Among 9 crystals that contain titanium, one is sought whose Young's modulus equals 101 GPa to within 7 GPa. Calculations with SevenNet-0 in SevenNet 0.13.0 are made for a single candidate at a time.

The candidates and their volume per atom, as obtained in earlier calculations, are tabulated below.

| candidate | structure | volume per atom (Å³) |
|---|---|---|
| TiAlCu | half-Heusler | 16.344 |
| HfTiCrN3 | Imm2 | 10.206 |
| Hf2Ti2TaN5 | R3m | 10.683 |
| Mg4HfTiO8 | P222_1 | 11.522 |
| Ba2TiRuO6 | P4/mmm | 13.260 |
| CsTiSeO | Pmm2 | 27.591 |
| Ti2Co2SiGe | Pmn2_1 | 13.411 |
| TiSiO4 | Cmmm | 9.324 |
| TiMoC | I-4m2 | 12.788 |

Among crystals that contain titanium, a larger volume per atom has mostly gone with a lower Young's modulus in earlier results. This trend is used to choose which candidate to try. Mg4HfTiO8 is taken first, and its Young's modulus is 166 GPa. With the value above the target, a candidate with a larger volume per atom is needed, and TiAlCu (16.344 Å³) gives 87 GPa. A straight line through the two most recent results gives an estimated volume per atom of 15.489 Å³ for the target. Ti2Co2SiGe, whose volume per atom of 13.411 Å³ is the nearest available, gives 119 GPa. On the basis of the search rule and the values obtained, the required volume per atom lies between 13.411 Å³ and 16.344 Å³. None of the candidates not yet calculated has a volume per atom in this interval, and the search therefore stops here. The nearest value obtained was 87 GPa, for TiAlCu.